Finding the pressure that gives LaYO3 (P3m1) the wanted density

For LaYO3 (P3m1), we look for the pressure at which the density comes to 6.70 g/cm³, allowing 0.02 g/cm³ either way. We use PBEsol in VASP for each calculation. We can only run the calculations at the following settings: 0, 2.5, 5, 7.5 and 10 GPa. Values in between are not available.

At 0 GPa, the first calculation gives 6.26 g/cm³. The value so far is too low. Since pressure raises the density, the next run uses 5 GPa, and it gives 6.49 g/cm³.

The linear estimate from the last two runs is about 9.6 GPa. The closest setting we can use is 10 GPa, which gives 6.70 g/cm³. This result is within the tolerance, and we are done after three runs.